Memo: work function requirement and candidate selection among films with (001) faces that contain silicon

Using Quantum ESPRESSO with PBEsol, 11 films with (001) faces that contain silicon are screened one at a time for a work function of 4.404 eV, within 0.040 eV. Known values of the mean nearest-neighbour distance, from earlier calculations, are as follows.

| candidate | crystal structure | film | mean nearest-neighbour distance (Å) |
|---|---|---|---|
| Ta2WSi6(001) | C222 | 6.5 Å | 2.56 |
| MnSi(001) | P2_13 | 8.9 Å | 2.31 |
| HfSi2(001) | Cmcm | 9.1 Å | 2.52 |
| Ba2Ca3Si5(001) | – | 10 Å, Ba at the surface | 2.73 |
| MnCoSi(001) | Pnma | 10.2 Å | 2.30 |
| NiPdSi2(001) | P2_1/m | 17.5 Å | 2.31 |
| HfTiSi4(001) | P2/c | 6.0 Å | 2.49 |
| LaMnSi2(001) | Cmcm | 4.0 Å | 2.54 |
| Ni2SiGe(001) | P2_1/m | 17.0 Å | 2.29 |
| Ta2MoSi6(001) | C222 | 19.6 Å | 2.54 |
| PtSi(001) | Pnma | 11.8 Å | 2.40 |

As earlier results for films with (001) faces that contain silicon show, a larger mean nearest-neighbour distance usually means a smaller work function. Candidates are chosen with this in mind.

1. Run 1: Ta2MoSi6(001), with 4.044 eV.
2. Next, HfTiSi4(001), picked for its smaller mean nearest-neighbour distance of 2.49 Å because the last value was too low. It returns 4.665 eV.
3. Drawing a straight line through the last two points places the target near a mean nearest-neighbour distance of 2.51 Å. HfSi2(001) (2.52 Å) is nearest among those left and gives 4.406 eV.

The crystal meets the requirement, so no further candidates are checked. Total: three runs.